The question here is which of 11 films that contain gallium has an ionisation energy of 5.6 eV, within 0.1 eV. We calculate the ionisation energy one candidate at a time, with LDA in GPAW. The table below lists the mean nearest-neighbour distance of each candidate, taken from earlier calculations.

| candidate | crystal structure | film | mean nearest-neighbour distance (Å) |
|---|---|---|---|
| AgGaS2(110) | I-42d | 4.0 Å | 2.2671 |
| Al2GaAsP2(11-20) | P3m1 | 5.9 Å | 2.3491 |
| Ga2S3(010) | Cc | 6.3 Å | 2.2627 |
| Ga3AsP2(010) | Imm2 | 5.8 Å | 2.3583 |
| GaAs(10-10) | wurtzite | 10.3 Å | 2.4063 |
| AlGa2In2As5(010) | Cm | 8.2 Å | 2.4601 |
| GaP(110) | – | 8 Å, P at the surface | 2.3312 |
| GaAuTe2(11-20) | P3m1 | 6.6 Å | 2.6227 |
| Ga2SbP(110) | – | 8 Å, Sb at the surface | 2.3776 |
| RbGaF4(100) | I-4m2 | 14.8 Å | 1.9622 |
| AlGaSbAs(11-20) | P3m1 | 8.3 Å | 2.4615 |

In earlier results for films that contain gallium, the ionisation energy was mostly lower where the mean nearest-neighbour distance was larger. We use that to pick the next candidate. We start with RbGaF4(100), which gives 8.8 eV. Too high, so we pick a candidate with a larger mean nearest-neighbour distance. Ga2SbP(110) has 2.3776 Å and gives 4.3 eV. From the last two results, a linear estimate gives a mean nearest-neighbour distance of about 2.2576 Å. Ga2S3(010), at 2.2627 Å, is the closest remaining candidate, and the calculation gives 6.6 eV. Drawing a straight line through the two latest results, we expect the target near a mean nearest-neighbour distance of 2.3127 Å. The closest remaining candidate is GaP(110) (2.3312 Å), which gives 5.6 eV. This is the crystal we were looking for, and the search ends here.